At what strain along [001] under uniaxial stress does the maximum atomic spin moment of ZnAl2FeNi2 (Pm) reach 0.91 μB within 0.01 μB? Runs with PBE in GPAW 26.7.0 settle this. Calculations are available only at -1, 0, +1 and +2 %, so the answer must be chosen from these settings.

The search begins at 0 % with a value of 0.78 μB. This is too low, and one run does not show which way to go, so a second run follows at +2 %. It gives 0.91 μB. With this result inside the tolerance, the search stops.